Calculations with r2SCAN in the unnamed code are used to find the biaxial strain in the (0001) plane at which the electron mean free path at 300 K of Zn (hcp) equals 16.83 nm to within 0.20 nm. Only the settings -1.2, 0, +1.2 and +2.4 % were available for the runs.

With 0 % as the first setting, the result is 18.70 nm. One run does not reveal in which direction a lower value lies, so a second run is made at -1.2 %. The result is 19.14 nm. The direction of the last step was wrong, and +1.2 %, on the opposite side, is tried next. The result is 16.89 nm. This is within the tolerance, so the search ends here.